PBEsol calculations in VASP are used to find at which biaxial strain in the (001) plane the minimum direct gap of ScAlO3 (C2/m) equals 4.16 eV, within 0.02 eV. The accessible settings are limited to 0, +1.5, +3 and +4.5 %, and no intermediate values can be run.

The first run, at 0 %, gives 4.38 eV.

With the first run at the end of the available range and its result too high, all remaining candidates lie on one side. +3 % is tried next and gives 4.17 eV.

This meets the target of 4.16 eV within the tolerance, and no further runs are needed after two runs.